The biaxial strain in the (10-10) plane is varied until the band gap of AlInCu2O4 (P-3m1) equals 0.520 eV to within 0.020 eV. Each run is a calculation with PBEsol in SIESTA 5.4.2. Calculations are available only at the following settings: -2, -1, 0, +1 and +2 %.

A first calculation is carried out at −1 %. It gives 0.685 eV. Being above the target, this result calls for a second run to show the direction of change. At 0 %, the value is 0.610 eV. A linear estimate based on the last two results places the target near +1.2 %. The run is made at the closest available setting, +1 %, and yields 0.520 eV. The result matches the target within the tolerance, and the workflow stops after three runs.